# Locating the pressure that yields a desired volume per atom for Ti3Cu5IrW (Amm2)

The aim is a volume per atom of 13.02 Å³ (tolerance 0.03 Å³) for Ti3Cu5IrW (Amm2), to be reached by varying the pressure. Calculations use PBEsol in Quantum ESPRESSO 7.5. No setting other than 0, 2, 4, 6 and 8 GPa can be sampled.

At 0 GPa, the initial calculation yields 13.42 Å³. 4 GPa is chosen next because the value is too high and pressure lowers the volume per atom. This run gives 13.16 Å³. Drawing a straight line through the last two results points to about 6.2 GPa. The run at 6 GPa, closest to this, gives 13.04 Å³. No further adjustment is required, as this result meets the tolerance.